### Refractive index across crystals of three elements and the search for a target value

We want to find, among 10 crystals of three elements, one with a refractive index of 2.16, give or take 0.04. I calculate the refractive index with PBEsol in VASP for one candidate after the other. For reference, these are the minimum direct gaps of the candidates, known from earlier calculations:

```
candidate     structure  minimum direct gap (eV)
Zn2CdS3            P3m1                     1.41
HfSnO4             Pmmm                     1.97
SiC2N4            Pn-3m                     4.23
ZnHF       half-Heusler                     1.88
AlGa3O6              R3                     3.48
SrAsH               R3m                     1.49
CaPbO3              R-3                     1.79
CaZnO2             Cmmm                     1.91
Sr2PbO4          I4/mmm                     1.80
Cs2PdF6           Fm-3m                     2.33
```

What helps here is that, for crystals of three elements, earlier results show a larger minimum direct gap mostly going with a lower refractive index. I picked candidates on that basis.

Starting with CaPbO3, the result was 2.22. That is too high, so the next candidate has a larger minimum direct gap: CaZnO2, with 1.91 eV. It gave 1.95. Since the result is below the target, I moved to a smaller minimum direct gap and took Sr2PbO4 (1.80 eV), which gave 2.16. With 2.16, Sr2PbO4 meets the target of 2.16. In all, this took three runs.